Among 10 crystals of space group Pm that contain phosphorus, I want the one whose minimum direct gap comes to 0.20 eV within 0.04 eV. The minimum direct gap is calculated with MS2 in GPAW, candidate by candidate. The geometries come from an earlier relaxation with PBE. Known mean atomic mass of each candidate:

```
candidate   mean atomic mass (u)
Al3InAs2P2                  50.9
AlGa5As3P3                  57.8
Ga4Sb2AsP                   78.5
Ga8As7P                     69.6
Al4PN3                      22.6
B4Sb2AsP                    49.1
Al8As7P                     48.2
AlGa5As5P                   65.1
Ga4SbAs2P                   72.7
Al4Sb2AsP                   57.2
```

Among crystals of space group Pm that contain phosphorus, a higher mean atomic mass has mostly gone with a smaller minimum direct gap in earlier results, so I let the mean atomic mass guide my choice. For Ga8As7P, the first candidate, the minimum direct gap is 0.76 eV. That is above the target. I move to a higher mean atomic mass and take Ga4Sb2AsP (78.5 u), which gives 0.19 eV. This crystal meets the target of 0.20 eV, and the search is over.